Target: a mean nearest-neighbour distance of 1.908 Å for TaB2 (P6/mmm), within 0.004 Å. Setting varied: share of Ta replaced by V. Method: PET-OMAD-S in UPET 0.3.1. For this question, the choice is limited to 0, 33.3, 66.7 and 100 %, since those are the only settings at which runs are possible.

Starting at 33.3 %, we obtain 1.953 Å.

Too high. One run is not enough to know which way to go, so the next run is at 100 %. It gives 1.907 Å.

That meets the target within the tolerance, which ends the search after two runs.